## Selecting one of the aluminium vacancies by its defect formation energy

The problem is to find which of 11 aluminium vacancies has a defect formation energy of 8.265 eV, within 0.300 eV. The defect formation energy is calculated with PBEsol in VASP, for one candidate at a time.

For each candidate, the outward shift of the neighbours has already been calculated. The table gives these values.

| candidate | crystal structure | defect | mean outward shift of neighbours (Å) |
|---|---|---|---|
| Al5Sb2P3 | I-4m2 | Al vacancy (site 1 of 3), cell of 29 atoms | -0.30 |
| NbAl6W | P4/mmm | Al vacancy (next to 8 Al and 4 W), cell of 31 atoms | -0.02 |
| Sc3AlN4 | R-3m | Al vacancy, cell of 31 atoms | 0.12 |
| Al4Ga2As3P3 | Pm | Al vacancy (site 2 of 4), cell of 23 atoms | -0.18 |
| AlIn3O6 | R3 | Al vacancy, cell of 39 atoms | 0.21 |
| Y2Al3N5 | R-3m | Al vacancy (site 1 of 2), cell of 39 atoms | 0.14 |
| YSc2Al2N5 | R3m | Al vacancy (site 1 of 2), cell of 39 atoms | 0.12 |
| Al2Pt | antifluorite | Al vacancy, cell of 23 atoms | 0.06 |
| Al3Cu2Ir | Cmmm | Al vacancy (8-fold site), cell of 23 atoms | -0.11 |
| Al3GaIn2N6 | Cm | Al vacancy (site 1 of 3), cell of 35 atoms | 0.25 |
| Al5Ag2 | R-3m | Al vacancy (site 2 of 3), cell of 27 atoms | -0.03 |

Earlier results for aluminium vacancies show that those with a larger outward shift of the neighbours mostly have a higher defect formation energy as well. This guides the choice of the next candidate.

The first candidate is the Al vacancy in Al5Sb2P3. Its defect formation energy comes out as 2.755 eV. Since the value is too low, the next candidate should have a larger outward shift of the neighbours. We choose the Al vacancy in Al3Cu2Ir (-0.11 Å), which gives 1.474 eV. The result for the Al vacancy in Al3Cu2Ir does not follow the expected tendency, moving away from the target. We conclude that the outward shift of the neighbours is not all that counts and carry on. Since the value is too low, the next candidate should have a larger outward shift of the neighbours. We choose the Al vacancy in Y2Al3N5 (0.14 Å), which gives 8.095 eV. This crystal is therefore the one sought, and the search ends here.